Among 10 films with (100) faces that contain tungsten, one with a density of states near the Fermi level of 1.202 states/eV per atom (tolerance 0.030 states/eV per atom) is sought. The density of states near the Fermi level is calculated candidate by candidate using PBE in Quantum ESPRESSO. Each candidate's mean nearest-neighbour distance is already known from earlier work and is given in the table below.

| candidate | crystal structure | film | mean nearest-neighbour distance (Å) |
|---|---|---|---|
| NbW(100) | Cmmm | 11.3 Å | 2.724 |
| WSiGe(100) | I4mm | 8.2 Å | 2.597 |
| WP(100) | – | 9 Å, P at the surface | 2.451 |
| NbW2Mo2(100) | – | 13 Å, Nb at the surface | 2.701 |
| NbW2Si6(100) | C2/m | 11.9 Å | 2.527 |
| NbW2(100) | Fmmm | 6.4 Å | 2.570 |
| Ta4WC5(100) | I4/m | 10.6 Å | 2.126 |
| TaWN2(100) | Imm2 | 5.8 Å | 2.106 |
| WMo(100) | Cmmm | 9.5 Å | 2.661 |
| WO2(100) | rutile | 5.0 Å | 1.955 |

For films with (100) faces that contain tungsten, previous results suggest that the density of states near the Fermi level is mostly higher when the mean nearest-neighbour distance is larger, and the candidates are chosen with this in mind.

1. Starting with TaWN2(100), the result is 0.640 states/eV per atom.
2. The value is below the target. The next candidate has a larger mean nearest-neighbour distance: NbW2(100), at 2.570 Å, which gives 1.221 states/eV per atom.

That matches the target of 1.202 states/eV per atom, and the search stops after two runs.